Screening crystals that contain yttrium by Debye temperature

Using PET-OMAD-S in UPET 0.3.1, we calculate the Debye temperature of 14 crystals that contain yttrium one at a time until one lies within 20.0 K of 315.0 K. Below, the candidates are listed with their known mean atomic mass.

| candidate | structure | mean atomic mass (u) |
|---|---|---|
| YIn3N4 | Pm-3m | 61.2 |
| Y3ScPt4Sb4 | P-43m | 131.6 |
| YZr3B8 | P6/mmm | 37.4 |
| LaYS2 | P4/mmm | 73.0 |
| YPdBi | half-Heusler | 134.8 |
| Y2Sc2GaN5 | C2/m | 40.7 |
| NaYO2 | R-3m | 36.0 |
| YRh3B | Pm-3m | 81.7 |
| Ba2YTaO6 | Fm-3m | 64.1 |
| YSc3InN5 | R3m | 40.9 |
| Y2ZnHg | Heusler | 110.9 |
| YSc3Ni4Bi4 | P-43m | 107.9 |
| Y9Sc2InN12 | C2/m | 48.9 |
| Y2Sc2InN5 | R3m | 45.3 |

Earlier results for crystals that contain yttrium suggest a rule. Those with a higher mean atomic mass mostly show a lower Debye temperature, and this steers the choice.

For Y2Sc2InN5, the first candidate, the calculation gives 613.5 K.

This is too high, so the next candidate has a higher mean atomic mass: YSc3Ni4Bi4, with 107.9 u. It gives 305.6 K.

The calculation for YSc3Ni4Bi4 gives 305.6 K, which meets the target. In total the search needed two runs.